This memo sets out a search for the biaxial strain in the (0001) plane giving CoNi2Si6 (P-3m1) a strain normal to the plane of 0.43 % within 0.09 %, using PET-MAD-S 1.6 calculations in UPET. Only the settings -1.5, -0.75, +0.75 and +1.5 % are available for calculation.

The first run, at +1.5 %, gives -0.75 %. Because a crystal that is stretched in a plane usually gets thinner across it, a value that is too low points towards -0.75 %. That setting is run next and yields 0.47 %. That is close enough to the target, and the search stops at this point.